At which biaxial strain in the (001) plane does the mean nearest-neighbour distance of Ni2Cu3 (C2/m) reach 2.476 Å, within 0.005 Å? We answer this with PBEsol calculations in VASP 6.6.1. Keep in mind that runs are possible only at -4.5, -3, -1.5 and 0 %.

We begin with -3 %, which gives 2.410 Å.

So far the result is too low. We know that stretching a crystal usually moves its atoms apart, and this tells us which side to move to. The next setting is 0 %, and it gives 2.474 Å. With this, we are within the tolerance of the target, and no further runs are needed.